### Finding the pressure that gives VPt (Pmma) the wanted mean nearest-neighbour distance

To find the pressure that brings the mean nearest-neighbour distance of VPt (Pmma) to 2.640 Å, within a tolerance of 0.001 Å, a sequence of PBEsol calculations was run with GPAW 26.7.0. It should be kept in mind that the available settings are limited to 0, 2.5, 5 and 10 GPa.

The search begins at 0 GPa, where the result is 2.655 Å. The result so far was too high, and since pressure usually brings the atoms closer together, the next run used 2.5 GPa, which gave 2.647 Å. Linear estimation from the two most recent results places the target near 4.7 GPa. The closest setting on offer is 5 GPa, where the result is 2.640 Å. This value is within the tolerance of the target, so no further runs were needed, and the search was complete after three runs.